# Which of the crystals that contain zinc has the wanted band gap

There are 12 crystals that contain zinc to choose from. We want one whose band gap is 0.900 eV, to within 0.070 eV. The band gap is calculated for each candidate in turn, with GPAW at the LDA level. We did not relax the structures again here. They had already been relaxed with r2SCAN.

For all candidates, the mean atomic mass is known in advance:

```
candidate,mean atomic mass (u)
ZnCdPb2As4 (I-4),111.5
Zn6AsP3 (R-3m),56.0
Mg2Zn2SeS3 (Cm),44.3
ZnCdSeS (R3m),72.2
Zn3Se2S (Immm),64.4
Zn2CdO3 (P3m1),48.5
ZnTe (wurtzite),96.5
ZnCd3S4 (P-43m),66.4
HfZn3AlGa2 (C2/m),77.3
Zn2GeSnO6 (R3),41.8
CdZnS2 (P3m1),60.5
Na6ZnSe3S (P6_3mc),42.9
```

In earlier results for crystals that contain zinc, candidates whose mean atomic mass is higher mostly have a band gap that is smaller. We rely on this when choosing.

We start with Mg2Zn2SeS3. The result is 2.089 eV. This is too high. So we pick a crystal with a higher mean atomic mass: ZnCdSeS, at 72.2 u. It gives 0.864 eV. This crystal matches the target within the tolerance. The search is done.